Among 12 crystals that contain sulfur, which one has a minimum direct gap of 1.00 eV, within 0.02 eV? I find out with LDA calculations in GPAW with local orbitals, one crystal at a time. All calculations start from structures relaxed with another method, r2SCAN+rVV10.

The mean atomic mass of each candidate is already known and listed below.

```
candidate,structure,mean atomic mass (u)
In2Ge2S5,P-3m1,59.5
Ga2SeS,P-6m2,62.6
Ge4Te2SeS,Pm,82.1
Pb4Te2SeS,Pm,149.4
Sn4Se3S,Pm,93.0
Sc4GeTe6S,P-3m1,87.5
Mo2Te3S,Cm,101.1
Mn2P2Se3S3,R3,50.5
GeS,Pnma,52.3
SnPS3,R-3,49.2
Mo4Te4Se3S,Cm,96.9
GeAs4Te6S,P-3m1,97.5
```

To pick candidates, I rely on what earlier results show for crystals that contain sulfur: those with a higher mean atomic mass mostly have a smaller minimum direct gap.

1. I start with In2Ge2S5. The calculation gives 0.69 eV.
2. The result is below the target. I therefore choose SnPS3, with a lower mean atomic mass of 49.2 u, and get 1.59 eV.
3. A straight line through the last two results puts the target at a mean atomic mass of about 56.0 u. Of the candidates left, GeS comes nearest (52.3 u), and it gives 1.01 eV.

GeS meets the target with 1.01 eV, after three runs.